The aim here is to find the biaxial strain in the (10-10) plane at which Zn4CdS5 (R3m) has a volume per atom of 20.25 Å³, give or take 0.05 Å³. Each run uses Stillinger-Weber in LAMMPS 22 Jul 2025. Runs can be done only at -2.4, -1.2, 0, +1.2 and +2.4 %, and at no other settings.

Run one is at 0 % and comes out at 20.72 Å³. The value so far is too high. Since stretching a crystal usually gives it more volume, the next run uses -1.2 %, which gives 20.47 Å³.

A linear estimate from the last two runs points to about -2.3 %. The closest setting we can use is -2.4 %, and it gives 20.22 Å³. This is close enough to 20.25 Å³, and the search ends.